Searching among crystals of space group R3 for a crystal with a chosen minimum direct gap

Which of 13 crystals of space group R3 has a minimum direct gap of 1.47 eV, to within 0.20 eV? The minimum direct gap is calculated for one candidate after another with r2SCAN+rVV10 in VASP.

Listed here is formation energy for the candidates, as found in earlier calculations.

```
candidate   formation energy (eV/atom)
PtIClO8                           0.05
Mg2SiGeO6                        -2.76
Ni2P2Se3S3                       -0.38
Ru4Si3Ge                         -0.56
NbSn2BiO6                        -1.85
In5BN6                           -0.17
SnPb3O6                          -1.42
Mg2SiSnO6                        -2.73
Mg2ZrSiO6                        -3.23
Ge3SnO6                          -1.60
Mn2P2Se3S3                       -0.62
Al5BN6                           -1.55
Na2TaNbO6                        -2.83
```

Guiding the choice is a rule from earlier results for crystals of space group R3: as formation energy rises, minimum direct gap mostly falls.

1. The first candidate is Ge3SnO6, with a minimum direct gap of 3.57 eV.
2. Too high. Next is Ni2P2Se3S3, whose formation energy of -0.38 eV/atom is higher, with a result of 1.34 eV.

This crystal is the one that was looked for, and the search ends here.